Finding a crystal with a chosen density among crystals of space group P3m1 that contain oxygen

We search 12 crystals of space group P3m1 that contain oxygen for a density of 7.40 g/cm³, within 0.10 g/cm³, calculating one candidate at a time with PBEsol in GPAW.

We already know the mean atomic mass of every candidate, so we list it here:

```
candidate,mean atomic mass (u)
ZnHgO2,74.49
ZnSnO2,54.02
MgZn2O3,33.84
LaAgTeO,97.59
YAgTeO,85.09
NaYSO,39.99
InCuO2,52.59
YAuTeO,107.37
LuAlO3,49.99
YCuTeO,74.01
WMoTeO9,45.95
La5YO9,61.83
```

We lean on a trend from earlier results. In crystals of space group P3m1 that contain oxygen, the ones with a higher mean atomic mass mostly show a higher density, and that tells us where to look. First up is WMoTeO9. It comes out at 5.65 g/cm³. Since we're below the target, we try YCuTeO, with its higher mean atomic mass of 74.01 u. It gives 6.01 g/cm³. That lands too low. We choose LaAgTeO, which has a higher mean atomic mass of 97.59 u, and get 6.45 g/cm³. The result is below the target, so we go for a higher mean atomic mass. With YAuTeO, at 107.37 u, we get 7.97 g/cm³. Here the search comes up empty. The rule and the data so far tell us to look for a mean atomic mass between 97.59 u and 107.37 u. We go through the remaining candidates, and none of them lies there. Of all the results, the value for YAuTeO, 7.97 g/cm³, comes nearest.